We search 11 crystals that contain tellurium for one with an effective hole mass of 0.29 mₑ to within 0.02 mₑ, computing each candidate in turn with LDA in SIESTA. The candidates and their band gap, as obtained in earlier calculations, are:

```
candidate     structure  band gap (eV)
ZnCd3Te3Se          R3m           0.42
KNaLi2Te2          Pmma           2.08
MgCdHgTe3          P3m1           0.51
ZnCd3Te2S2         Cmm2           0.57
ZnIn2Te4            I-4           0.83
Mo4TeSe4S3           Pm           0.58
Ca3SnTe4          Pm-3m           0.42
Mg5TeSe2S2          R3m           1.28
MgCd2Te3          I-4m2           1.25
CuTeCN           P6_3mc           1.52
Al6Ga2Te3Se5         Pm           0.79
```

Prior data on crystals that contain tellurium link a larger band gap with a larger effective hole mass in most cases. This relation directs the search.

The search begins with Ca3SnTe4. Its calculated effective hole mass is 0.05 mₑ. To raise the result, the search moves to a larger band gap with Al6Ga2Te3Se5 (0.79 eV), which gives 0.28 mₑ. This is the crystal sought, and the search ends after two runs.